We search 17 cadmium-doped crystals that contain oxygen for one whose change in volume per atom equals 2.841 % within 0.100 %. Each candidate in turn gets a calculation with SevenNet-0 in SevenNet.

Earlier calculations give the distance to the site's neighbours of each candidate, as the following table lists.

| candidate | crystal structure | defect | mean distance to neighbours (Å) |
|---|---|---|---|
| TiZnO3 | R3c | Cd-doped, cell of 40 atoms | 2.3106 |
| Sc2GaInO6 | R3 | Cd-doped, cell of 40 atoms | 2.2936 |
| AlInCu2O4 | R-3m | Cd-doped, cell of 32 atoms | 2.2452 |
| Si2N2O | Cmc2_1 | Cd-doped, cell of 40 atoms | 2.1421 |
| ZnO | rock salt | Cd-doped, cell of 32 atoms | 2.2902 |
| Ca3InO | Pm-3m | Cd-doped, cell of 35 atoms | 2.8468 |
| TaNbAl2O8 | Cm | Cd-doped, cell of 36 atoms | 2.2340 |
| AlGa2InO6 | R3 | Cd-doped, cell of 40 atoms | 2.2555 |
| Al2SiO5 | Pnma | Cd-doped, cell of 32 atoms | 2.1107 |
| NaMnO2 | P2/c | Cd-doped, cell of 32 atoms | 2.3703 |
| ScFeBi2O6 | R3 | Cd-doped, cell of 40 atoms | 2.2997 |
| InGaZnO4 | R3m | Cd-doped, cell of 28 atoms | 2.1851 |
| InCu3O2 | R-3m | Cd-doped, cell of 24 atoms | 2.3393 |
| YAgO2 | P6_3/mmc | Cd-doped, +1.2% biaxial strain in the (0001) plane, cell of 32 atoms | 2.0571 |
| AlInCO | P3m1 | Cd-doped, cell of 36 atoms | 2.3218 |
| Al3InO6 | R3 | Cd-doped, cell of 40 atoms | 2.3064 |
| AlGa3O6 | R3 | Cd-doped, cell of 40 atoms | 2.2606 |

Earlier results for cadmium-doped crystals that contain oxygen show that those with a larger distance to the site's neighbours mostly have a smaller change in volume per atom, and this guides the choice of the next candidate. We begin with Cd-doped Sc2GaInO6 and obtain 3.014 %. This is too high, so the next candidate has a larger distance to the site's neighbours: Cd-doped TiZnO3, with 2.3106 Å. It gives 1.506 %. A smaller distance to the site's neighbours should raise the value, so we try Cd-doped ScFeBi2O6 (2.2997 Å) and find 2.850 %. The crystal thus fulfils the condition, and the search ends after three runs.